Calculations with MACE-MPA-0, performed in MACE, are used to find the strain along [001] under uniaxial stress that brings the density of Fe4Co3Ni (Im-3m) to 8.190 g/cm³ within 0.005 g/cm³. Runs can be carried out at -4.5, -3, -1.5 and 0 % and at no other settings.

A first run at -3 % gives 8.223 g/cm³. It is known that stretching a crystal usually lowers its density. With the value so far too high, 0 % was therefore calculated next, giving 8.161 g/cm³. The straight line through the two latest values crosses the target at roughly -1.4 %. Accordingly, -1.5 % is chosen as the nearest available setting, and 8.189 g/cm³ is obtained. The target value, 8.190 g/cm³, is thus reached within the tolerance, and the search was stopped.